This search covers 12 crystals that contain molybdenum. The goal is a formation energy of -0.8849 eV/atom within 0.0700 eV/atom, and we calculate candidates one at a time using PBEsol in Quantum ESPRESSO.

Below is the volume per atom of each candidate, as found in earlier calculations.

| candidate | structure | volume per atom (Å³) |
|---|---|---|
| NbMoSiC | P3m1 | 12.928 |
| TiCo6Mo | P4/mmm | 10.974 |
| W3Mo5N8 | P-3m1 | 9.877 |
| MoN | zinc blende | 12.160 |
| Ti2MoSi4Ge2 | C222 | 14.099 |
| W3Mo5N8 | P3m1 | 9.877 |
| NbMo | Cmme | 16.292 |
| W3Mo | Pm-3n | 15.826 |
| Zr5MoN6 | P-6m2 | 11.426 |
| VMo2N3 | P-6m2 | 9.325 |
| NbRu2Mo | P4mm | 15.166 |
| WMoO6 | P2_1/c | 13.142 |

Earlier results for crystals that contain molybdenum show that those with a larger volume per atom mostly have a higher formation energy, which helps choose where to look next.

The search begins with Ti2MoSi4Ge2. Its formation energy is -0.5627 eV/atom.

Being too high, this points towards a smaller volume per atom. The candidate NbMoSiC, with a volume per atom of 12.928 Å³, gives -0.2564 eV/atom.

This time the rule of thumb did not hold: NbMoSiC took us further from the target. So the volume per atom is not all that matters here. The search goes on. Being too high, this points towards a smaller volume per atom. The candidate TiCo6Mo, with a volume per atom of 10.974 Å³, gives -0.1749 eV/atom.

With TiCo6Mo, the result went the wrong way despite the rule of thumb. The volume per atom is not the whole story, but we continue. Being too high, this points towards a smaller volume per atom. The candidate VMo2N3, with a volume per atom of 9.325 Å³, gives -0.8553 eV/atom.

So this is the one, and no further candidates need checking.